We look for the strain along [001] under uniaxial stress that gives WMoO6 (Cmm2) a minimum direct gap of 3.18 eV, within 0.03 eV. Each run is an HSE06@PBE calculation in GPAW 26.7.0. The structures themselves were not relaxed here. That was done before, with r2SCAN. Runs were possible at a fixed set of settings only. These were -3, -1.5, 0, +1.5 and +3 %.

At 0 %, the calculation gives 2.76 eV. That is too low. One run does not show which way to go, so we try +3 %. It gives 2.47 eV. A linear estimate puts the target at roughly -4.3 %. We try -3 %, the nearest setting, and get 3.17 eV. That meets the target of 3.18 eV, so the search is over.